To find the pressure that brings the mean nearest-neighbour distance of GaN (wurtzite) to 1.926 Å (tolerance 0.002 Å), we ran a series of Tersoff calculations in LAMMPS. Within this study, runs can be made at 0, 4, 8 and 12 GPa and at no other setting.

A first calculation at 0 GPa results in 1.948 Å.

At this stage the result was too high. It is known that pressure usually brings the atoms closer together, so 8 GPa was chosen next, giving 1.925 Å.

Since this result is within the tolerance, no further runs were needed. In total, the search took two runs.

Exactly 1.926 Å would follow at approximately 7.65 GPa, as interpolated between the runs.